## Adjustment of the band gap of Ti2CO2 (I-4m2) by biaxial strain in the (110) plane

The following runs, performed with PBE+D3(BJ) in GPAW, seek the biaxial strain in the (110) plane that brings the band gap of Ti2CO2 (I-4m2) to 0.816 eV, with a tolerance of 0.005 eV. Calculations are available only at the following settings: -2.4, -1.2, 0, +1.2 and +2.4 %.

Starting at 0 %, the value obtained is 0.903 eV. As the result exceeds the target and the direction of change is not yet known, a further run follows at −1.2 %, giving 0.860 eV. Linear estimation from the two latest results suggests a setting of about −2.4 %. The nearest one available, −2.4 %, returns 0.813 eV. This is close enough to the target of 0.816 eV to satisfy the tolerance. The search therefore ends, having required three runs.